**Screening crystals of space group P2 for a target formation energy**

Sought here is a crystal among 12 crystals of space group P2 with a formation energy of −0.47 eV/atom, within 0.03 eV/atom. Values come from PET-MAD-S 1.6 in UPET, one candidate at a time. Each candidate's mean atomic mass is known in advance and listed below.

```
candidate,mean atomic mass (u)
NbVMoSi6,45
NbAl4Mo,49
GeSn,96
AuPdSn6Bi2,143
GaSn2,102
ZrHfTiWSi8,61
ZrTaSi2Ge2,79
ZrTiTa4Si12,67
ZrTiNb4Si12,47
Sn2Sb,120
Si4GeSn3,68
Ta2SiGe2PbC2,96
```

Earlier results for crystals of space group P2 show that those with a higher mean atomic mass mostly have a higher formation energy. This guides the choice.

Starting with GaSn2 gives 0.15 eV/atom. With the value too high, NbVMoSi6 is tried next for its lower mean atomic mass of 45 u. Result: −0.46 eV/atom. That matches the target of −0.47 eV/atom, so this is the crystal the search was looking for. Total: two runs.